Which of the crystals that contain zinc reaches the wanted maximum zone-centre phonon frequency without LO shift

This section describes a search among 13 crystals that contain zinc for a maximum zone-centre phonon frequency without LO shift of 200.55 cm⁻¹, within a tolerance of 10.00 cm⁻¹. Each candidate was calculated in turn with MACE-MPA-0 as implemented in MACE.

For each candidate, the bulk modulus is already known from earlier calculations, as listed below.

\begin{tabular}{lrr}
\hline
candidate & structure & bulk modulus (GPa) \\
\hline
Mg3Zn2O5 & R-3m & 159 \\
Zn3HgTe2Se2 & Pm & 45 \\
TaZn2SbAs4 & Pmm2 & 63 \\
Ti2ZnPt & P4mm & 135 \\
Mg5ZnSe6 & P4/mmm & 62 \\
LiZn2O3 & C2/c & 118 \\
ZnHg3Se2S2 & Cm & 47 \\
Mg3ZnO4 & R-3m & 154 \\
MgZnCu2O4 & Pmmm & 171 \\
ZrZnB2O6 & R-3 & 136 \\
Zn2GePbO6 & R3 & 164 \\
Mg2ZnHgO4 & P4mm & 117 \\
MnZnO2 & I4\_1/amd & 170 \\
\hline
\end{tabular}

Earlier results for crystals that contain zinc show that those with a higher bulk modulus mostly have a higher maximum zone-centre phonon frequency without LO shift. We use this to guide the choice of candidates.

We started with Mg3Zn2O5, which gives 565.16 cm⁻¹.

The value lies above the target. A crystal with a lower bulk modulus is therefore next: Mg2ZnHgO4, whose bulk modulus is 117 GPa. It gives 523.54 cm⁻¹.

Too high a value calls for a lower bulk modulus. The next candidate is Mg5ZnSe6, at 62 GPa, and it gives 271.33 cm⁻¹.

The linear estimate based on the last two results is a bulk modulus of about 47 GPa. We therefore calculated ZnHg3Se2S2, whose bulk modulus of 47 GPa is the closest among those left, and obtained 253.96 cm⁻¹.

This is too high, so the next candidate should have a lower bulk modulus. We chose Zn3HgTe2Se2, with a bulk modulus of 45 GPa, which gives 193.58 cm⁻¹.

This crystal satisfies the target of 200.55 cm⁻¹, which ends the search.